## Finding the biaxial strain in the (100) plane for a target minimum direct gap in Si5GeN8 (I-4)

Target: a minimum direct gap of 3.95 eV ± 0.01 eV for Si5GeN8 (I-4), by adjusting the biaxial strain in the (100) plane. Calculations: r2SCAN, VASP. Before these calculations, all structures had been relaxed with PBE. Runs are restricted to 0, +0.75, +1.5 and +2.25 %, and no other settings can be requested.

At +0.75 %, the calculation gives 4.14 eV. Too high, but one run alone gives no direction. A second run at +1.5 % gives 4.05 eV. A straight line through the two latest runs hits the target near +2.33 %, so the next run is at +2.25 %. It gives 3.95 eV. That is close enough to the target of 3.95 eV, and no further runs are needed.

The runs discussed on this page are summarised in the table below, in the order they were made.

```
strain (%)	minimum direct gap (eV)
0.75	4.14
1.5	4.05
2.25	3.95
```